The task is to find which of 8 crystals of space group P2/m has a degree of spin polarisation near the Fermi level of 79.11 %, within 2.00 %. The degree of spin polarisation near the Fermi level is calculated one candidate at a time with LDA in SIESTA 5.4.2. For the crystal structures, a relaxation with another method, PBEsol, was done first.

The table below gives the mean atomic mass of each candidate, which was known in advance.

```
candidate	mean atomic mass (u)
Fe3NiPt3Ir	125
MnFeNi3Pd3	76
Ni7Pd	65
MnFeCo3Pd3	76
Mn3Ni2Pd	65
CoRh	81
MnFePd3Pt3	127
Fe3CoNiPt3	109
```

A helpful pattern from earlier work on crystals of space group P2/m is that those with a higher mean atomic mass mostly have a lower degree of spin polarisation near the Fermi level. We can use that to decide which candidate to try. Starting with Fe3CoNiPt3, the calculated degree of spin polarisation near the Fermi level is 44.39 %. That is too low, so the next candidate should have a lower mean atomic mass: MnFeNi3Pd3, with a mean atomic mass of 76 u. It gives 42.63 %. The result for MnFeNi3Pd3 moved away from the target, against the rule of thumb, so the mean atomic mass is not all that counts. The search goes on. Since the value falls short, the next candidate is Ni7Pd, whose mean atomic mass of 65 u is lower. The result is 78.53 %. That is close enough to 79.11 %, so the search stops with this crystal.